## Searching among crystals that contain boron for a target formation energy

Among 13 crystals that contain boron, we look for a formation energy of -0.239 eV/atom, within 0.030 eV/atom. The formation energy of each candidate is calculated in turn, with RPBE in SIESTA 5.4.2. The following table gives the mean nearest-neighbour distance for each candidate, as obtained in earlier calculations.

```
candidate    structure  mean nearest-neighbour distance (Å)
Fe2BSb            P2_1                               2.2031
OsB2              Pmmn                               1.9538
Mg3B5C            Amm2                               1.9807
B2PN              P3m1                               1.7081
Os2BSb            P2_1                               2.2572
In3B5C            Amm2                               1.9762
B2PN             P-4m2                               1.7497
ReB2              Pmmn                               1.9539
BSb        zinc blende                               2.3141
Ru2BSb            P2_1                               2.2523
BN            wurtzite                               1.5724
InB6Sb7            R3m                               2.3599
B2SbP             P3m1                               2.0706
```

Earlier results for crystals that contain boron suggest a trend: a larger mean nearest-neighbour distance usually comes with a higher formation energy. The choice of candidates follows this trend.

The search starts at In3B5C, and the formation energy we obtain is 0.454 eV/atom.

Too high. We therefore choose BN, with a smaller mean nearest-neighbour distance of 1.5724 Å, and obtain -1.285 eV/atom.

The linear estimate gives a mean nearest-neighbour distance of about 1.8153 Å. The nearest candidate left is B2PN (P-4m2), whose mean nearest-neighbour distance is 1.7497 Å, and its result is -0.320 eV/atom.

We fell short, so next comes OsB2, whose mean nearest-neighbour distance of 1.9538 Å is larger. Its result is -0.225 eV/atom.

This crystal meets the target of -0.239 eV/atom within the tolerance, so it is the one we were looking for. The search took four runs.